Target: a volume per atom of 12.23 Å³ ± 0.07 Å³ for ZrO2 (P4_2/nmc), by adjusting the biaxial strain in the plane normal to [001]. Calculations: PBE, the unnamed code. Settings available for runs: -4.02, -0.68, 0, +0.38, +1.95 and +3.48 %. Intermediate values are not covered.

We start at 0 % and obtain 11.55 Å³. So far the result is too low. It is known that stretching a crystal usually gives it more volume, so +1.95 % is the next setting to try. It gives 11.91 Å³. A straight line through the two latest runs hits the target near +3.68 %, so the next run is at +3.48 %. It gives 12.22 Å³. The result lies within the tolerance, and the search ends after three runs.